**Share of S replaced by Se as a control parameter for the band gap of Na3BS3 (C2/c)**

Calculations with HSE06@PBE in GPAW are used to locate the share of S replaced by Se at which Na3BS3 (C2/c) has a band gap of 3.55 eV, within 0.05 eV. All calculations start from structures relaxed beforehand with r2SCAN. Calculations are available only at 0, 33.3, 66.7, 83.3 and 100 %.

The search starts at 100 %, where the result is 3.04 eV.

A value that is too low at the extreme setting of the range leaves only one direction open. The search continued with 66.7 % and obtained 3.24 eV.

A straight line through the previous two results crosses the target at about 15 %. Taking the nearest available setting, 0 %, yields 3.67 eV.

From a linear estimate through the last two points, the target lies at about 19 %. The next run therefore uses 33.3 % and gives 3.44 eV.

Between 0 % and 33.3 % no further setting is available, and neither of their results lies within the tolerance of the target value. The target, 3.55 eV, would be reached at about 17 % on a straight line between them. The closest result is that of 33.3 %, 3.44 eV.